We looked for the strain along [100] under uniaxial stress at which MnNiF4 (Cmmm) has a band gap of 3.329 eV, to within 0.003 eV, using PBE+U in VASP 6.6.1. The crystal structures had been relaxed with PBEsol before these calculations. The possible settings were -2.4, -1.6, -0.8 and 0 %, and runs were restricted to these.

A first run was made at 0 % and gave 3.337 eV. After the first run at the end of the range gave too high a value, the only settings left were on one side of it. We ran −1.6 % next. The result was 3.295 eV. With the target between the runs at −1.6 % and 0 %, we chose −0.8 % from the range between them. The result was 3.330 eV. With that, the target was met and the search was closed.